Finding the biaxial strain in the (100) plane at which Hg3TeS2 (C2) reaches a target band gap

At which biaxial strain in the (100) plane does the band gap of Hg3TeS2 (C2) reach 1.194 eV, within 0.004 eV? Calculations with G0W0@PBE in VASP 6.6.1 should answer this. The geometries used here had been relaxed with PBE+D3(BJ) first. Calculations can be done at 0, +1.2, +2.4 and +3.6 % and at no other setting.

The first run, at 0 %, gives 1.173 eV.
We started at the end of the range, and the result came out too low. That leaves settings on one side only. Next is +1.2 %, which gives 1.192 eV.
Close enough to the target of 1.194 eV. The search ends after two runs.